Here we search for the biaxial strain in the (001) plane that brings the in-plane stress of TaNbAsP (Pmm2) to −5.492 GPa, to within 0.500 GPa. Each trial is a calculation with PBE in CP2K. Only -1.5, -0.75, +0.75 and +1.5 % are available as settings for the runs, and any answer must be chosen from among them.

A first run at +0.75 % gives us 2.558 GPa. Since the result so far is too high and since more stretching needs more tensile stress, the sensible next step is −0.75 %. Running it gives −2.625 GPa.

A linear estimate from the last two runs points to roughly −1.58 %. The nearest setting we can use is −1.5 %, which gives −5.295 GPa. That result is close enough to the target, −5.492 GPa, and the search ends after three runs.

The table below lists every run described above, in the order in which we carried them out.

```
strain (%)  in-plane stress (GPa)
0.75                        2.558
−0.75                      −2.625
−1.5                       −5.295
```